At which biaxial strain in the (001) plane does the Fermi velocity of FeS (P4/nmm) come to 2.898 ×10⁵ m/s, within 0.008 ×10⁵ m/s? I settle this with LDA calculations in Quantum ESPRESSO. The geometries had been relaxed with PBE+D3(BJ) before I ran these calculations. The protocol allows runs at -0.8, 0, +0.8 and +1.6 % and at no other settings.

At 0 %, the first calculation yields 3.035 ×10⁵ m/s.

Too high so far. Since a single point does not tell me the direction, I run at -0.8 % as well and obtain 3.066 ×10⁵ m/s.

I reverse the direction and run at +1.6 %. It yields 2.901 ×10⁵ m/s.

With this the target is met, and I close the search after three runs.